At which biaxial strain in the (111) plane does SrZrO3 (cubic perovskite) have a band gap of 3.15 eV, within 0.02 eV? We answer this question with TPSS calculations in VASP 6.6.1. The crystal structures come from an earlier relaxation with PBE. The calculations are possible at 0, +1, +2 and +3 % and at no other setting.

At +3 %, our first run yields 3.02 eV. I start at one end of the range, and the result falls short. This leaves settings on one side only. With +2 %, the value becomes 3.16 eV. Since the value is within the tolerance, the search ends. By interpolation between the runs, the value of exactly 3.15 eV corresponds to about +2.07 %.